Share of Cl replaced by Br as a control on the lattice parameter b of ZrHfCl8 (P2)

The aim is to find the share of Cl replaced by Br at which ZrHfCl8 (P2) attains a lattice parameter b of 7.464 Å, to within 0.020 Å. Calculations with MACE-MPA-0+D3(BJ) in MACE provide the answer. We restrict the runs to 0, 25, 50, 75 and 100 %, and no intermediate settings are computed.

Starting at 75 %, we find 7.667 Å. We need a second point to find the direction, as the result is too high. At 25 %, the calculation yields 7.507 Å. A straight line through the last two runs reaches the target at about 12 %. The nearest available setting is 0 %, and it gives 7.461 Å. The value now falls within the tolerance, which ends the search after three runs.